## LaTaSi2O8 (I-4m2): reaching a target density by varying the pressure

The task is to find the pressure at which LaTaSi2O8 (I-4m2) has a density of 6.044 g/cm³. A deviation of 0.010 g/cm³ is allowed. Each run uses PBEsol in VASP. The runs are limited to 0, 2.5, 5 and 7.5 GPa.

A first run at 0 GPa gives 5.934 g/cm³. The result so far is too low. We know that pressure raises the density. So the next run uses 5 GPa. It gives 6.081 g/cm³.

The target lies between the results at 0 GPa and 5 GPa. So the next run is at 2.5 GPa, between the two. It gives 6.010 g/cm³. The settings 2.5 GPa and 5 GPa are neighbours. The target of 6.044 g/cm³ lies between their results. Neither result is within the tolerance. The closer one is 2.5 GPa, with 6.010 g/cm³. A straight line between the two results reaches 6.044 g/cm³ at about 3.7 GPa.

The following table summarizes each run from the steps above. Rows appear in the order of the calculations.

```
pressure (GPa),density (g/cm³)
0,5.934
5,6.081
2.5,6.010
```